# Hunting for a particular shear modulus among crystals of space group C2/m that contain gallium

Here the search runs over 13 crystals of space group C2/m that contain gallium: the aim is a shear modulus of 65 GPa, within 4 GPa, and each candidate is calculated on its own with PET-OMAD-S in UPET.

Previous calculations supply the formation energy of all the candidates, gathered in the table below.

| candidate | formation energy (eV/atom) |
|---|---|
| TaNbGa6 | −0.291 |
| Sc4GaInN6 | −1.352 |
| Sc3Ga2InN6 | −1.034 |
| Al5GaN6 | −1.182 |
| Y6AlGaN8 | −1.504 |
| YSc2Ga3N6 | −0.954 |
| Sc5GaN6 | −1.756 |
| AlGaSbAs | 0.006 |
| Al5Ga2 | 0.013 |
| Hf4ZnGa6Ag | −0.390 |
| Sc3AlGa2N6 | −1.297 |
| Sc3Ga2N5 | −1.293 |
| LaSc6GaN8 | −1.597 |

For crystals of space group C2/m that contain gallium, past results indicate that the formation energy and the shear modulus tend to move in opposite directions. A higher formation energy therefore points to a lower shear modulus, which informs the next choice.

We start with LaSc6GaN8, which gives 106 GPa. That is too high, so the next candidate should have a higher formation energy: Sc3Ga2InN6, with −1.034 eV/atom. It gives 97 GPa. Too high, so we turn to a higher formation energy, choosing Hf4ZnGa6Ag (−0.390 eV/atom), which gives 71 GPa. Joining the last two results with a straight line gives a formation energy of about −0.241 eV/atom for the target, and among the remaining crystals TaNbGa6 (−0.291 eV/atom) lies nearest. Its result is 65 GPa. This crystal is the one the search set out to find.